Change in volume per atom of iron-doped crystals: search for a target value

Target: a change in volume per atom of 2.4 %, within 0.1 %. Candidates: 13 iron-doped crystals. Method: PET-OMat-S in UPET 0.3.1, one candidate per run. Values of distance to the site's neighbours for each candidate, from earlier calculations, are listed below.

```
candidate    crystal structure                                                                 defect  mean distance to neighbours (Å)
Si3GeO8                   Immm                                             Fe-doped, cell of 36 atoms                           1.9360
TiAs                 NiAs type   Fe-doped, −0.8% biaxial strain in the (0001) plane, cell of 36 atoms                           2.5463
CoF2                  P4_2/mnm    Fe-doped, −1.6% biaxial strain in the (001) plane, cell of 24 atoms                           2.0757
PdPt3Si4                    Pm                                             Fe-doped, cell of 32 atoms                           2.5911
MgZnCdO3                  P3m1                                             Fe-doped, cell of 24 atoms                           2.1996
Cs2MnTe2                  C2/c                                             Fe-doped, cell of 30 atoms                           2.7088
Al6Ni3PtRu2             P4/mmm                                             Fe-doped, cell of 48 atoms                           2.7057
BaTiO3                     R3m                                             Fe-doped, cell of 35 atoms                           1.9912
Ti3V2Ge3              P6_3/mcm                                             Fe-doped, cell of 32 atoms                           2.5801
CoRh                      Amm2  Fe-doped, −1.2% biaxial strain in the (10-10) plane, cell of 32 atoms                           2.5873
Al2CoNi                 P4/mmm                                             Fe-doped, cell of 32 atoms                           2.4672
Al6Ga                     R-3m                                             Fe-doped, cell of 28 atoms                           2.7757
Zr2W2C3                    R3m                                             Fe-doped, cell of 28 atoms                           2.0016
```

Earlier results show that changes in volume per atom of iron-doped crystals mostly fall as their distances to the site's neighbours rise. The choice of candidates follows this. The search starts with Fe-doped Ti3V2Ge3, which gives -0.5 %. Since the value is below the target, Fe-doped Si3GeO8 is chosen next for its smaller distance to the site's neighbours of 1.9360 Å. It yields 2.4 %. The crystal therefore matches the target, and no further candidates are needed.